For Al4SbAs3 (Amm2), we seek the share of As replaced by P that yields a volume per atom of 24.704 Å³ to within 0.100 Å³, by means of PBE calculations in SIESTA. The settings considered here are limited to 0, 33.3, 66.7 and 100 %.

Starting at 66.7 %, we obtain 23.983 Å³.
The value so far is below the target. To establish the direction of change, a second run is made at 0 %, returning 25.503 Å³.
A straight line through the last two runs reaches the target at approximately 35 %. The nearest available setting, 33.3 %, gives 24.732 Å³.
The result agrees with 24.704 Å³ to within the tolerance, so the search ends here, after three runs in total.